The aim is to find the pressure at which the maximum zone-centre phonon frequency without LO shift of GeTe (R3m) reaches 98.83 cm⁻¹, within 1.00 cm⁻¹. This is determined with PBEsol calculations in VASP 6.6.1. Runs are available at 0, 1.5, 3 and 4.5 GPa and at no intermediate or further settings.

A first run at 0 GPa results in 118.81 cm⁻¹. The first run used a setting at one end of the available range, and the result was too high. Only settings on one side are therefore left, and 1.5 GPa was run next. It gave 111.68 cm⁻¹. A linear estimate based on the last two runs gives 4.2 GPa. This is rounded to the nearest available setting, 4.5 GPa, which gives 98.29 cm⁻¹. This is within the tolerance, so the search ends after three runs.

All runs described above are summarised in the following table in chronological order.

```
pressure (GPa)  max. phonon at Γ, no LO shift (cm⁻¹)
0                                             118.81
1.5                                           111.68
4.5                                            98.29
```